To find the strain along [100] under uniaxial stress that gives In6TeSe2S3 (Cm) a density of 5.200 g/cm³ within 0.004 g/cm³, I ran PET-MAD-S 1.6+D3(BJ) calculations in UPET 0.3.1. Runs are possible only at -3.6, -2.4, -1.2 and 0 %.

I started at 0 %, which gives 5.144 g/cm³. The value so far is too low. Since stretching a crystal usually lowers its density, the next run was -1.2 %, which gave 5.171 g/cm³. From a straight line through the last two points, the target falls at about -2.5 %. At -2.4 %, the nearest setting, the result is 5.198 g/cm³. That is close enough to 5.200 g/cm³, so no further runs are needed.